# Screening crystals of three elements for a target density

Using PET-OMAD-S in UPET, the density is calculated for candidates from 14 crystals of three elements in turn until one lies within 0.30 g/cm³ of 3.80 g/cm³.

The candidates and their known mean atomic mass are as follows.

```
candidate,structure,mean atomic mass (u)
Zr2TiC3,I4/mmm,44
Ta2SiGe,Immm,116
GaBSb2,P3m1,81
Hf2TiN3,P2/m,74
CuAuSn2,P-3m1,124
GaTl5Bi6,I4/mmm,195
AlIn4P5,Imm2,64
WMoO6,Cmm2,47
Mg5Te3Se2,I-4m2,66
GeSn2C,R3m,81
MgPb3Se4,Pm-3m,120
Al2GaSb3,Imm2,81
NaBSe2,P3m1,48
Na2Cd3Te4,P-43m,99
```

In earlier results for crystals of three elements, the mean atomic mass and the density mostly rise together: a higher mean atomic mass comes with a higher density. This is used to select candidates. For the first candidate, Na2Cd3Te4, the density comes out as 4.91 g/cm³. The result is too high, so the next candidate has a lower mean atomic mass: GeSn2C, at 81 u. It gives 6.19 g/cm³. The rule of thumb fails for GeSn2C, whose result lies further from the target. The mean atomic mass is thus not decisive on its own, and further candidates are calculated. Since the value is above the target, a crystal with a lower mean atomic mass is chosen next. This is NaBSe2 (48 u), which gives 3.86 g/cm³. The value falls inside the tolerance. This is the crystal the search was for.